The exercise asked which of 8 crystals of space group P3m1 that contain nitrogen had a band gap of 0.78 eV, within 0.05 eV. The band gap was calculated with WC in GPAW, one candidate at a time. All crystal structures had been relaxed beforehand with PBE.

The known mean atomic mass of each candidate is given below.

| candidate | mean atomic mass (u) |
|---|---|
| YScGaN3 | 40.93 |
| YScBN3 | 31.12 |
| GaInSbN | 80.08 |
| AlBPN | 20.69 |
| ScAlN2 | 24.99 |
| Ga2InB3N6 | 30.89 |
| ScGa2B3N6 | 25.07 |
| ScGaIn2N4 | 50.04 |

Earlier data on crystals of space group P3m1 that contain nitrogen showed a higher mean atomic mass mostly paired with a smaller band gap. The next candidate was chosen with this in mind. We began with GaInSbN and obtained 0.00 eV. Since the value was below the target, the search moved to a lower mean atomic mass with YScGaN3, at 40.93 u, which gave 0.74 eV. This crystal met the target within the tolerance, and the search ended after two runs.